### Crystals of space group P3m1 that contain phosphorus: finding a crystal by its minimum optical phonon frequency

Which of these 12 crystals of space group P3m1 that contain phosphorus reaches a minimum optical phonon frequency of 143 cm⁻¹? A miss of up to 5 cm⁻¹ is allowed. We compute the minimum optical phonon frequency of one candidate after another, using PET-MAD-S 1.6 in UPET.

The table shows the volume per atom for every candidate, taken from earlier calculations.

```
candidate,volume per atom (Å³)
Al3B3PN5,9.36
Al3SbPN,19.18
AlBP2,15.95
Ga2PN,15.59
Al2InP2N,18.61
Al2PN,14.90
B2PN,8.82
LuZnAgP2,18.64
K2Sn2SbP,32.96
In2PN,20.28
TaNbMoP3,15.34
Al2GaSbP2,23.09
```

Earlier work on crystals of space group P3m1 that contain phosphorus helps here. In those crystals, the minimum optical phonon frequency mostly falls as the volume per atom rises. So we pick candidates accordingly.

1. The first candidate is K2Sn2SbP. Its minimum optical phonon frequency comes out at 41 cm⁻¹.
2. That is too low. So we pick a crystal with a smaller volume per atom: Al2GaSbP2, whose volume per atom is 23.09 Å³. It gives 63 cm⁻¹.
3. This is below the target. Next comes AlBP2, whose volume per atom is smaller: 15.95 Å³. It gives 141 cm⁻¹.

The search ends here. This crystal is the one.